Question: at which biaxial strain in the (111) plane does the mean nearest-neighbour distance of Cr3Ge (Cu3Au type) reach 2.539 Å, within 0.003 Å? Calculations with PBEsol in VASP answer it. Runs can be made only at -2.25, -1.5, -0.75 and 0 %. Settings in between cannot be run.

Start at −1.5 %. Result: 2.519 Å.
Because stretching a crystal usually moves its atoms apart and the current value is too low, the next setting to try is −0.75 %. This yields 2.538 Å.
This lies within the tolerance. The search ends.